Calculations with G0W0@PBE in VASP, one candidate at a time, are used to find which of 11 crystals of three elements has a band gap of 1.261 eV, allowing 0.040 eV. Before these calculations, the crystal structures had been relaxed with a different method, r2SCAN+D3(BJ).

The following table gives the known mean atomic mass for every candidate.

```
candidate	structure	mean atomic mass (u)
BiSbS3	R3m	85.4
ZrSnS4	P-3m1	56.4
BiSbS4	P-1	76.5
MgH2O2	P-3m1	11.7
MoTeSe	P-3m1	100.8
Al2TeSe	P6_3mc	65.1
SiSnS4	P3m1	45.8
W2Se3S	R3m	106.1
BiSbS4	Cm	76.5
ZrTiS4	P-3m1	44.6
GaIn3Te4	P3m1	115.6
```

Among crystals of three elements, the mean atomic mass and the band gap tend to move in opposite directions in earlier results, so a higher mean atomic mass points to a smaller band gap. This helps decide where to look. The search starts with SiSnS4, which gives 1.733 eV. Being too high, the result points towards a higher mean atomic mass, so ZrSnS4 is tried next. Its mean atomic mass is 56.4 u, and it yields 1.716 eV. That is too high, so the next candidate should have a higher mean atomic mass: Al2TeSe, with 65.1 u. It gives 1.715 eV. The value lies above the target. A higher mean atomic mass is needed, and BiSbS4 (P-1), with 76.5 u, gives 1.279 eV. At 1.279 eV, BiSbS4 (P-1) hits the target, and it took four runs to find it.